Li2MgSi2O6 (R-3): locating a target minimum direct gap as a function of pressure

The pressure required for the minimum direct gap of Li2MgSi2O6 (R-3) to reach 8.3 eV, within a tolerance of 0.1 eV, is located by a series of HSE06@PBE runs in GPAW 26.7.0. The crystal structures were not relaxed in these calculations but taken from a prior relaxation with PBE. The accessible settings were limited to 0, 3, 6, 9 and 12 GPa, and no intermediate values were considered.

The search is started at 0 GPa, where 5.6 eV is obtained. The value from the first run at an extreme setting was found to be too low, which left settings on one side only. 3 GPa was taken next and gave 5.8 eV.

The change was in the correct direction yet insufficient. A run further along, at 6 GPa, yields 8.3 eV. This result is within the tolerance, so the search was concluded.